The runs below search 11 crystals of three elements for one whose mean nearest-neighbour distance is 1.1954 Å, allowing 0.0400 Å either way. Each run covers one candidate and uses vdW-DF3-opt2 in Quantum ESPRESSO 7.5. Below, the candidates are listed with their mean atomic mass, which did not need to be calculated for the search.

```json
[
  {"candidate": "La3MgO", "structure": "Pm-3m", "mean atomic mass (u)": 91.4},
  {"candidate": "Zn4Se3S", "structure": "P-43m", "mean atomic mass (u)": 66.3},
  {"candidate": "VPdPt", "structure": "Pmmn", "mean atomic mass (u)": 117.5},
  {"candidate": "Ba3AlO5", "structure": "I4/mcm", "mean atomic mass (u)": 57.7},
  {"candidate": "AlBiO3", "structure": "R3c", "mean atomic mass (u)": 56.8},
  {"candidate": "Zn2CdSe3", "structure": "Imm2", "mean atomic mass (u)": 80.0},
  {"candidate": "HfSi5N8", "structure": "I-4", "mean atomic mass (u)": 30.8},
  {"candidate": "AlCd2Cu5", "structure": "I4/mmm", "mean atomic mass (u)": 71.2},
  {"candidate": "HgH6C2", "structure": "P2_1/c", "mean atomic mass (u)": 25.6},
  {"candidate": "Ti3MoSi2", "structure": "Fmm2", "mean atomic mass (u)": 49.3},
  {"candidate": "ZnSn3O4", "structure": "Amm2", "mean atomic mass (u)": 60.7}
]
```

Within crystals of three elements, previous results show a link between the two properties: a higher mean atomic mass mostly means a larger mean nearest-neighbour distance. The next candidate is chosen with this in mind.

1. Zn4Se3S is calculated first, with a result of 2.3929 Å.
2. Too high, so the next choice is HgH6C2, whose mean atomic mass is lower (25.6 u). The result is 1.2177 Å.

With this result the search is complete. It took two runs in total.